**On the strain along [1-100] under uniaxial stress needed for a given volume per atom in MnFe2Ni9 (P-3m1)**

To find the strain along [1-100] under uniaxial stress that brings the volume per atom of MnFe2Ni9 (P-3m1) to 10.75 Å³ within 0.01 Å³, runs with PBEsol in VASP 6.6.1 are made at several settings. Runs could be performed at -0.75, 0, +0.75 and +1.5 % and at no other settings.

Starting at 0 %, the value obtained is 10.68 Å³. The value so far was too low. Since stretching a crystal usually gives it more volume, the next run moved to +0.75 %, which gave 10.71 Å³. Drawing a straight line through the last two results puts the target near +1.75 %, so the next run is at +1.5 %, the closest setting available. It gives 10.75 Å³. The result falls within the tolerance, which concluded the search.